We search 11 crystals that contain platinum for a density of states near the Fermi level of 0.95 states/eV per atom, within 0.02 states/eV per atom. The calculations use r2SCAN in the unnamed code. One candidate is done at a time.

Each candidate has a known mean nearest-neighbour distance from earlier work. The values are these:

| candidate | structure | mean nearest-neighbour distance (Å) |
|---|---|---|
| NiPtSiGe | Pmn2_1 | 2.3690 |
| CdPt3 | Cu3Au type | 2.8314 |
| TaPtSi2 | Pmn2_1 | 2.4901 |
| LiZnPt6 | P4/mmm | 2.7313 |
| AlCuPt2 | P4/mmm | 2.6434 |
| CaPt2P2 | I4/mmm | 2.5010 |
| NbPtRu2 | P4/mmm | 2.7458 |
| NiPtGe | Pmmn | 2.3691 |
| Li2CdPt | F-43m | 2.7377 |
| NaPt4Sb2 | R-3m | 2.7034 |
| NiPd2PtSi4 | Pm | 2.3737 |

Earlier results for crystals that contain platinum show a trend. Those with a larger mean nearest-neighbour distance mostly have a higher density of states near the Fermi level. This guides the choice.

First candidate: AlCuPt2, giving 0.18 states/eV per atom. The value falls short. The choice moves to a larger mean nearest-neighbour distance: CdPt3, at 2.8314 Å. It gives 0.94 states/eV per atom. The result is within the tolerance. The search ends with this crystal.